This search varies the pressure for ZrTiSe4 (P-4m2) until its volume per atom comes within 0.03 Å³ of 21.85 Å³. Each run uses PET-OMAD-S in UPET. Runs are possible only at 0, 0.5, 1 and 2 GPa.

A run at 0 GPa opens the search with 22.01 Å³. With the value too high, the search turns to 0.5 GPa, because pressure lowers the volume per atom. The run gives 21.87 Å³. This meets the target of 21.85 Å³ within the tolerance, and the search stops.